## A target volume per atom among crystals of space group P-62m that contain silicon

A volume per atom of 13.9 Å³, within 0.2 Å³, is the target for a search among 14 crystals of space group P-62m that contain silicon. Each candidate is calculated in turn with MACE-MPA-0 in MACE 0.3.16.

For every candidate, the mean atomic mass is available in advance, as listed here.

```
candidate,mean atomic mass (u)
Pt2Si,139.41
CoMoSi,60.99
LuAgSi,103.64
Zr3VRu3Si2,76.00
ZrRuSi,73.46
Ti3Ir3Si2Ge,94.34
MnPdSi,63.15
Ni6Si2B,46.57
TaPdSi,105.15
PdRuSi,78.52
TiPdSi,60.79
Ru2Si,76.74
ZrReSi,101.84
Ti3V3Si2Ge,47.25
```

Earlier results for crystals of space group P-62m that contain silicon show that those with a higher mean atomic mass mostly have a larger volume per atom. For crystals of space group P-62m that contain silicon, this is used to guide the choice.

The first candidate is ZrReSi, with a calculated volume per atom of 16.2 Å³.

With the result too high, Zr3VRu3Si2 is calculated next, as its mean atomic mass of 76.00 u is lower. The value obtained is 16.4 Å³.

A step away from the target is seen for Zr3VRu3Si2, against the rule of thumb. The mean atomic mass is thus not all that matters. The search is resumed. As the last value lies above the target, Ni6Si2B, with a lower mean atomic mass of 46.57 u, follows. It yields 10.3 Å³.

The last two results, joined by a straight line, point to a mean atomic mass of about 63.94 u. The candidate MnPdSi, with 63.15 u, lies closest and gives 14.0 Å³.

This result is close enough to 13.9 Å³, and the crystal is taken as the one sought. In total, four runs were made.